# Dependence of the band gap of ZnSe (zinc blende) on biaxial strain in the (001) plane

Target: a band gap of 2.317 eV ± 0.020 eV for ZnSe (zinc blende). Parameter varied: biaxial strain in the (001) plane. Method: G0W0@PBEsol, VASP. Before these calculations, all structures were relaxed with PBEsol. Calculations can be carried out at the following settings only: 0, +1.2, +2.4 and +3.6 %.

First setting: +2.4 %. Result: 2.083 eV. The value falls short of the target, and one run does not show which way to go, so +3.6 % is tried next. It gives 1.976 eV. Estimate (straight line through the last two runs): about -0.2 %. Next run at 0 %, nearest available. Result: 2.311 eV. That lies within the tolerance, and no further runs are needed.